## Exercise: adjusting the share of Rh replaced by Pt to set the lattice parameter c of Ni2Rh3Ru (C2/m)

We look for the share of Rh replaced by Pt that brings the lattice parameter c of Ni2Rh3Ru (C2/m) to 4.557 Å, with a tolerance of 0.007 Å, using PBEsol calculations in VASP 6.6.1. The runs are restricted to 0, 33.3, 66.7 and 100 %, and no other settings can be used.

At 33.3 %, the first calculation gives 4.522 Å. That value is too low, but a single run does not show in which direction to move. A second run at 0 % gives 4.492 Å. A linear estimate from the last two runs puts the target at about 72 %. The nearest setting we can use is 66.7 %, giving 4.544 Å. We are getting closer but have not yet reached the target. A run further on, at 100 %, gives 4.580 Å. The target of 4.557 Å lies between the results for 66.7 % and 100 %, which are neighbouring settings, but neither result falls within the tolerance. The closer of the two is 66.7 %, with 4.544 Å. A straight line between the two results would reach the target at about 79 %.